Using PBEsol in the unnamed plane-wave code, I searched for the uniaxial strain along z at which BAs (wurtzite) has a volume per atom of 12.76 Å³, to within 0.04 Å³. The available runs cover -5.59, 0, +0.57 and +0.64 % and nothing in between.

I start at 0 % and get 13.53 Å³.
With the value too high, I used what is known from physics: stretching a crystal usually gives it more volume. That pointed me to -5.59 %, and the run gave 12.77 Å³.
That is within the tolerance, so I ended the search here after two runs.